The task is to find the strain along [100] under uniaxial stress at which the maximum atomic spin moment of MnCu2Sn (Ama2) reaches 3.028 μB, within 0.006 μB. This is determined by calculations with PBEsol in SIESTA. Permitted settings for the runs: 0, +0.5, +1 and +1.5 %.

The first run, at 0 %, gives 2.901 μB. Run 1 was made at an extreme setting. Its result falls short of the target, which leaves the settings on one side as the only candidates. +1 % follows and yields 2.979 μB. The linear estimate is +1.63 %. The next run is therefore at +1.5 %, and it gives 3.024 μB. This meets the target of 3.028 μB within the tolerance, and the search stops here.